### Search for the pressure that sets the lattice parameter c of Al4Ga2Sb3N3 (P3m1)

We determine, with rVV10 calculations in the unnamed plane-wave code, the pressure that brings the lattice parameter c of Al4Ga2Sb3N3 (P3m1) to 25.036 Å within 0.020 Å. Calculations are available only at 0, 0.5, 1, 1.5 and 2 GPa.

The search begins at 2 GPa, with a result of 24.944 Å. Given that pressure usually shortens the lattice parameters and that the present value is too low, the next run uses 1.5 GPa. Its result is 25.032 Å. This run is within the tolerance, and the search concludes after two runs.